Finding the pressure that gives Ti6GaSb (P-6m2) a chosen lattice parameter c

The question here is at which pressure the lattice parameter c of Ti6GaSb (P-6m2) reaches 4.637 Å, within 0.006 Å. We answer it with PET-OMat-S calculations in UPET. Keep in mind that runs are possible only at 0, 2.5, 5, 7.5 and 10 GPa, and at no other setting.

At 0 GPa, our first calculation comes out at 4.702 Å.

The value so far is too high. We know that pressure usually shortens the lattice parameters, so the next setting should be on the side this points to. That is 2.5 GPa, and it gives 4.668 Å.

A straight line through the two most recent points crosses the target at about 4.8 GPa. Running at the nearest setting, 5 GPa, gives 4.639 Å.

That is within the tolerance, and the search stops after three runs.